The task is to find the strain along [0001] under uniaxial stress at which ScGaCu2O4 (P-3m1) has a mean nearest-neighbour distance of 1.9282 Å, to within 0.0020 Å. The calculations use PBE+U in GPAW. Calculations are available only at the following settings: -1.6, -0.8, 0, +0.8 and +1.6 %.

A first calculation at 0 % yields 1.9227 Å. The value so far is too low. Since stretching a crystal usually moves its atoms apart, the next setting to try is +1.6 %, which gives 1.9409 Å.

From the last two runs, a linear estimate places the target at roughly +0.48 %. The next run is at +0.8 %, the closest available setting, and yields 1.9317 Å. The target of 1.9282 Å lies between the results for 0 % and +0.8 %, which are neighbouring settings, but neither result is within the tolerance. The closer of the two is +0.8 %, at 1.9317 Å. A straight line between the two results reaches the target at about +0.49 %.